Among 10 crystals of space group C2, a crystal with a mean nearest-neighbour distance of 2.5906 Å, within 0.0300 Å, was sought. Candidates were calculated one after another using PBEsol in VASP.

Values of mean atomic mass, available in advance for all candidates, are listed here.

\begin{tabular}{lr}
\hline
candidate & mean atomic mass (u) \\
\hline
Cd2Si2Sb3As & 90.15 \\
Sc2In2P3F3 & 46.95 \\
MgZnHg2Se4 & 100.84 \\
LaY3Te4O4 & 81.67 \\
Co4Ag & 68.72 \\
In5CuTe8 & 118.46 \\
KLiTaNbO6 & 41.59 \\
CuAsN2 & 41.62 \\
AlGaIn2Te2Se2 & 92.44 \\
Li4SiCS6 & 21.68 \\
\hline
\end{tabular}

For crystals of space group C2, earlier results indicated that mean nearest-neighbour distance mostly rose with mean atomic mass, with a higher mean atomic mass giving a larger mean nearest-neighbour distance. Candidates were chosen accordingly.

Starting with Sc2In2P3F3, the result was 2.2584 Å.

Since the last result fell short of the target, LaY3Te4O4 was tried next, as its mean atomic mass of 81.67 u was higher. It gave 2.4687 Å.

A straight line through the last two results gave about 101.80 u for the mean atomic mass at the target. The candidate left closest to this was MgZnHg2Se4, at 100.84 u, and it gave 2.5490 Å.

A straight line through the last two results put the target at a mean atomic mass of about 110.77 u. Of the remaining candidates, In5CuTe8 came nearest, with 118.46 u, and it gave 2.7152 Å.

The search ended without a match. Based on the results so far and the rule that guided the search, the wanted crystal was expected to have a mean atomic mass between 100.84 u and 118.46 u, but none of the untried candidates fell in that range. The closest result was that of MgZnHg2Se4, at 2.5490 Å.